## Ta4Co6CuRh (Cm): pressure required for a target volume per atom

Calculations with PBEsol in the unnamed code serve to find the pressure at which the volume per atom of Ta4Co6CuRh (Cm) equals 12.52 Å³ within 0.01 Å³. Runs could be performed at 0, 1.5, 3 and 4.5 GPa and at no other settings.

A first calculation at 0 GPa gives 12.72 Å³. It is known that pressure lowers the volume per atom. As the current value is too high, the next run uses 3 GPa and gives 12.58 Å³. By a linear estimate from the last two runs, the target lies at about 4.3 GPa. The nearest setting, 4.5 GPa, yields 12.52 Å³. This lies within the tolerance, and the search ends after three runs.

In order of execution, the runs are as follows.

| pressure (GPa) | volume per atom (Å³) |
|---|---|
| 0 | 12.72 |
| 3 | 12.58 |
| 4.5 | 12.52 |